Tuning the volume per atom of GaInTe2 (I222) by strain along [100] under uniaxial stress

This section reports on a search for the strain along [100] under uniaxial stress at which GaInTe2 (I222) attains a volume per atom of 31.21 Å³, with a tolerance of 0.02 Å³. All runs use PBE in GPAW. Only the settings -1, 0, +1 and +2 % are open to calculation in the present work.

The initial run was made at +1 % and produced 31.07 Å³. The value obtained so far is too low. Since stretching a crystal usually gives it more volume, the next run was made at +2 %, which gives 31.22 Å³. This lies within the tolerance of the target, and the search is concluded after two runs. If the runs are interpolated, 31.21 Å³ exactly is expected at approximately +1.93 %.